At which strain along [001] under uniaxial stress does the uniaxial stress of BaCaTi2O6 (P4/mmm) come to -6.2 GPa? The answer is found by calculations with r2SCAN+SOC in the unnamed plane-wave code. A deviation of up to 0.6 GPa is accepted. Only the settings -2, -1, +1 and +2 % are available for runs.

A first calculation is made at -1 %. It returns -3.0 GPa. The value so far is too high. Since more stretching needs more tensile stress, the next setting is taken from the side this points to. That setting is -2 %. It gives -6.3 GPa. The target of -6.2 GPa is reached within the tolerance. The search stops after two runs.